**Search over share of Si replaced by Ge for a wanted volume per atom of WSi2 (I4/mmm)**

Calculations with SevenNet-l3i5 in SevenNet were used to find the share of Si replaced by Ge at which WSi2 (I4/mmm) has a volume per atom of 15.052 Å³, within 0.090 Å³. Runs can only be carried out at the following settings: 0, 33.3, 66.7, 83.3 and 100 %.

A first run was made at 0 % and gave 13.695 Å³.
Since the first run already used an extreme setting and its value came out too low, the search could only continue in one direction. The next run was made at 66.7 %, which gave 14.758 Å³.
The last two runs, joined by a straight line, reach the target at about 85 %. The run at 83.3 %, the nearest available setting, gave 15.080 Å³.
With this result the target of 15.052 Å³ is reached within the tolerance, and the search was ended after three runs.